Which of 9 films that contain gallium has an ionisation energy of 5.61 eV, within 0.05 eV? To answer this, the ionisation energy of one candidate after another is calculated with PBEsol in GPAW.

The table below gives the band gap of each candidate, taken from earlier calculations.

```
candidate        crystal structure    film  band gap (eV)
Al4GaAs5(100)                  I-4   9.0 Å           0.53
AlGaSe3(010)                    Cm   5.7 Å           0.91
GaInS3(010)                     Cc  10.0 Å           0.56
AlGa2Sb2As(100)               Imm2   8.5 Å           0.51
GaBi(110)              zinc blende   4.5 Å           0.63
GaInBiSb(11-20)                R3m   9.1 Å           0.43
GaAlN2(11-20)                  R3m   4.7 Å           1.43
AlGaInP3(11-20)               P3m1   4.0 Å           1.98
AlGa2As3(110)               Cmc2_1  11.8 Å           1.23
```

Earlier results for films that contain gallium show that those with a larger band gap mostly have a higher ionisation energy. This trend guides the choice of the next candidate. The first candidate is AlGaSe3(010), and its ionisation energy comes out as 5.37 eV. The value is below the target. The next candidate therefore has a larger band gap: AlGa2As3(110), at 1.23 eV, gives 5.14 eV. The calculation for AlGa2As3(110) did not follow the rule of thumb, as its result lies further from the target. The band gap is thus only a rough guide, and the search proceeds. As the result falls short of the target, we turn to a crystal with a larger band gap, namely AlGaInP3(11-20) (1.98 eV), which yields 5.64 eV. This crystal meets the requirement, and the search is complete after three runs.